InSiTe3 (single layer): the biaxial strain in its plane needed for a wanted film height

At which biaxial strain in its plane does the film height of InSiTe3 (single layer) reach 3.87 Å, within 0.01 Å? I answer this with PBEsol calculations in GPAW 26.7.0. Runs are available at -3, -1.5, 0, +1.5 and +3 % and at no other settings.

My first run is at 0 %. It gives 3.78 Å.

The value falls short of the target. With only one run I cannot tell which way to go, so I try +1.5 %, which gives 3.74 Å.

A straight line through the last two runs reaches the target at about -3.4 %. The nearest available setting is -3 %, which gives 3.87 Å.

This result lies within the tolerance of the target, and I stop after three runs.